## Isotropic strain and the volume per atom of WS2 (P6_3/mmc)

This section determines the isotropic strain at which the volume per atom of WS2 (P6_3/mmc) reaches 17.70 Å³, within 0.06 Å³. The question is answered by calculations with PBEsol in the unnamed plane-wave code. Only the settings 0, +0.6, +1.2, +1.8 and +2.4 % are accessible to calculation.

A first calculation is carried out at 0 % and returns 16.48 Å³. The result so far is too low. The relation that a stretched lattice has more volume per atom determines the side on which the search continues, and the calculation at +1.2 % yields 17.09 Å³.

The last two runs, joined by a straight line, indicate the target at roughly +2.40 %. The closest setting that can be used is +2.4 %, where the result is 17.70 Å³. The value falls within the accepted tolerance, which brings the search to an end after three runs.